The task is to find, among 10 crystals that contain zinc, one whose maximum zone-centre phonon frequency without LO shift is 172.4 cm⁻¹ to within 10.0 cm⁻¹. Each candidate is calculated separately with PET-OMAD-S in UPET.

Earlier calculations give the mean nearest-neighbour distance of each candidate, as listed in the table below.

| candidate | mean nearest-neighbour distance (Å) |
|---|---|
| ZnSnSb2 (I-42d) | 2.67 |
| ZnPt (P4/mmm) | 2.65 |
| NaScZn4N4 (P2/m) | 2.06 |
| NaZnF3 (cubic perovskite) | 2.16 |
| YZn3As2P (P-6m2) | 2.39 |
| Mg3ZnHg2S6 (P3m1) | 2.43 |
| ZnHgSe2 (Pmn2_1) | 2.49 |
| ZnTe5 (Pmna) | 2.91 |
| ZnGa2Te4 (I-4) | 2.64 |
| MgZn3Hg2S6 (Cm) | 2.38 |

Among crystals that contain zinc, a larger mean nearest-neighbour distance mostly goes with a lower maximum zone-centre phonon frequency without LO shift, according to earlier results. We use this to choose the next candidate.

The first candidate is ZnPt, with a maximum zone-centre phonon frequency without LO shift of 201.3 cm⁻¹. To bring the value down, we pick a crystal whose mean nearest-neighbour distance is larger: ZnSnSb2, at 2.67 Å. The result is 203.2 cm⁻¹. Contrary to expectation, the result for ZnSnSb2 lies further from the target. The mean nearest-neighbour distance is only a rough guide, and we continue. To bring the value down, we pick a crystal whose mean nearest-neighbour distance is larger: ZnTe5, at 2.91 Å. The result is 165.7 cm⁻¹. No further crystals need to be checked, since this one is within the tolerance of the target.